Among 9 crystals that contain lead, a crystal with a Fermi velocity of 4.256 ×10⁵ m/s, within 0.300 ×10⁵ m/s, is sought. Candidates are calculated one after the other with PBEsol in Elk 10.4.9. The structures used here had been relaxed beforehand with PBE. Known values of the mean atomic mass are available for every candidate, as listed here.

| candidate | structure | mean atomic mass (u) |
|---|---|---|
| ZnPbSbP | Pmm2 | 106 |
| LiPb | CsCl type | 107 |
| GeSn2Pb | Pmm2 | 129 |
| SnPb | R-3m | 163 |
| Ge3Pb | P3m1 | 106 |
| SnPb | I-4m2 | 163 |
| Si3Pb | P3m1 | 73 |
| SrPbP | P-6m2 | 109 |
| SnPb | NiAs type | 163 |

For crystals that contain lead, it is known from earlier results that a higher mean atomic mass mostly goes with a higher Fermi velocity. Candidates are chosen with this in mind. A first calculation was made for SrPbP, giving 6.543 ×10⁵ m/s. Since the result was too high, ZnPbSbP was chosen next for its lower mean atomic mass of 106 u. A value of 4.350 ×10⁵ m/s was obtained. The target of 4.256 ×10⁵ m/s is met by this crystal, so the search is ended here.